# Biaxial strain in the (001) plane as a means of setting the mean nearest-neighbour distance of BP (zinc blende)

The aim is to determine the biaxial strain in the (001) plane for which BP (zinc blende) attains a mean nearest-neighbour distance of 1.981 Å, within a tolerance of 0.001 Å. The calculations are carried out in UPET with PET-MAD-S 1.6. Calculations are available only at the following settings: 0, +0.8, +1.6 and +2.4 %.

The search begins at 0 %, where the result is 1.966 Å.

So far the result is too low. It is known that stretching a crystal usually moves its atoms apart. The search therefore moves to +1.6 %, which yields 1.981 Å.

This is close enough to the target of 1.981 Å to satisfy the tolerance. The search therefore ends, having required two runs.